Runs with HSE06+D3 in VASP 6.6.1 determine the biaxial strain in the (10-10) plane at which PtS2 (CdI2 type) has a strain normal to the plane of -0.689 %, within 0.100 %. Runs are possible at -3, -1.5, +1.5 and +3 % only.

The search begins at +3 %, which yields -1.216 %. So far the result is too low, and a crystal that is stretched in a plane usually gets thinner across it. The next run therefore uses +1.5 % and yields -0.670 %. This result is close enough to -0.689 %, and the search ends after two runs.